Among 14 crystals of two elements, we calculate the linear thermal expansion coefficient at 300 K of one candidate at a time with PET-OMAD-S in UPET, looking for one within 0.40 ×10⁻⁶/K of 10.36 ×10⁻⁶/K. Earlier calculations already give the Debye temperature of each candidate, as listed below.

```
candidate	structure	elastic Debye temperature (K)
NbMo3	Cmmm	377
RuAs2	Pnnm	447
CsBr	CsCl type	137
In2S3	R-3c	266
BeTe	zinc blende	321
W2Mo	I4/mmm	348
SrSi2	P4_332	348
MoC	WC type	747
BaPd2	cubic Laves	215
AgPd	P4/mmm	275
LiPt	WC type	316
RhSe2	Pa-3	315
Cr3Sn	Pm-3n	479
FeTe2	Pa-3	365
```

The choice is guided by a pattern seen earlier in crystals of two elements. Those whose Debye temperature is higher mostly have a smaller linear thermal expansion coefficient at 300 K.

Our first calculation, for NbMo3, gives 5.30 ×10⁻⁶/K. The result is below the target, so we turn to a crystal with a lower Debye temperature, namely RhSe2 (315 K), which gives 10.15 ×10⁻⁶/K. With this result, the search is over: this is the crystal we wanted, found after two runs.